### Finding the share of P replaced by N that gives BP (zinc blende) the wanted longitudinal speed of sound

The question here is at which share of P replaced by N the longitudinal speed of sound of BP (zinc blende) reaches 12.971 km/s, within 0.200 km/s. We answer it with PET-OMAD-S calculations in UPET. Runs can only be done at the following settings: 0, 33.3, 66.7 and 100 %.

At 100 %, the first calculation gives 15.195 km/s. With the first run at one end of the range and its value too high, the remaining choices all lie on one side. Running 66.7 % gives 12.873 km/s. That lands within the tolerance, so we are done after two runs. Interpolated between the runs, exactly 12.971 km/s falls at about 68.1 %.